For BiSeI (Pnma), we want to find the share of I replaced by Cl at which the lattice parameter a comes to 8.97 Å, within 0.06 Å. We answer this with calculations using r2SCAN in VASP. The settings available to us are limited to 0, 25, 50, 75 and 100 %, so the search has to stay within these values.

To start, we run the calculation at 25 %. It gives 8.82 Å.

The value is below the target. With only one result, we do not yet know which direction raises it, so we try 75 % next and get 7.85 Å.

The result moved away from the target, so we reverse the direction and run at 0 %. It gives 8.96 Å.

That result lies within the tolerance, and we can stop here. The search took three runs.